This brief searches 16 crystals of four elements for one whose formation energy is -1.278 eV/atom, to within 0.100 eV/atom. Each candidate is calculated in turn with PBEsol, using Quantum ESPRESSO. Below, the volume per atom of each candidate is given as found in earlier calculations.

<table>
<tr><th>candidate</th><th>volume per atom (Å³)</th></tr>
<tr><td>Y2SiGeO7 (Cm)</td><td>13.48</td></tr>
<tr><td>ScTlSeS (P2/m)</td><td>23.63</td></tr>
<tr><td>Rb2MgC2O6 (R-3m)</td><td>13.01</td></tr>
<tr><td>ScP2S4I (P4/mmm)</td><td>23.91</td></tr>
<tr><td>MgCd2HgS4 (I-42m)</td><td>24.35</td></tr>
<tr><td>CsRbAg4I6 (Amm2)</td><td>37.78</td></tr>
<tr><td>ZrHfSi2O8 (P-4m2)</td><td>11.25</td></tr>
<tr><td>Hf3VC2N2 (R3m)</td><td>11.04</td></tr>
<tr><td>Cd2Hg2Te3S (Pm)</td><td>32.02</td></tr>
<tr><td>Li2NbOsO6 (R-3)</td><td>10.33</td></tr>
<tr><td>LaYRu6Si4 (Pmmm)</td><td>16.03</td></tr>
<tr><td>Rb2TiBr2Cl4 (Imm2)</td><td>28.59</td></tr>
<tr><td>Ti2NbCN2 (P3m1)</td><td>9.90</td></tr>
<tr><td>Ba2NiPtSe6 (P-3m1)</td><td>24.34</td></tr>
<tr><td>Mg2Cd3TeS4 (I-4m2)</td><td>25.51</td></tr>
<tr><td>Mn2MoSiO7 (Cm)</td><td>12.23</td></tr>
</table>

Earlier results indicate that, for crystals of four elements, the formation energy is mostly higher where the volume per atom is larger. The choice of candidates follows this pattern.

The search begins with CsRbAg4I6. Its formation energy is -0.812 eV/atom. This is too high, so a crystal with a smaller volume per atom is tried next: Cd2Hg2Te3S, whose volume per atom is 32.02 Å³. It gives -0.252 eV/atom. Against expectation, Cd2Hg2Te3S gives a value further from the target, so the volume per atom is only part of the picture. The search continues. To bring the value down, the search moves to a smaller volume per atom. With 23.63 Å³, ScTlSeS is chosen, and it gives -1.319 eV/atom. The result is close enough to -1.278 eV/atom, so this crystal is the one the search was looking for.